## Looking among crystals of space group R3m for one with a given shear modulus

The question is which of 12 crystals of space group R3m has a shear modulus of 12.7 GPa, within 1.0 GPa. The shear modulus is calculated for one candidate at a time with WC in SIESTA 5.4.2.

Earlier calculations already give the volume per atom for every candidate, as listed here:

| candidate | volume per atom (Å³) |
|---|---|
| ZnAlPSe | 21.741 |
| ZnAlSbSe | 26.554 |
| InAgSeS | 20.811 |
| Zn3Cd2Se2S3 | 23.107 |
| Al2SbAs | 26.279 |
| Al2AsP | 22.018 |
| GeTe | 27.018 |
| Mg2TeSe | 30.251 |
| KNbO3 | 12.850 |
| Hg2TeSe | 32.095 |
| Zn2TeSe | 25.807 |
| GePb2C | 25.587 |

In earlier results for crystals of space group R3m, those with a larger volume per atom have mostly had a lower shear modulus, and this guides the choice here. First up is Zn2TeSe, with a result of 22.8 GPa. The result is too high, so a crystal whose volume per atom is larger comes next. That is Mg2TeSe (30.251 Å³), which gives 12.8 GPa. Since this meets the target value 12.7 GPa, the search is finished.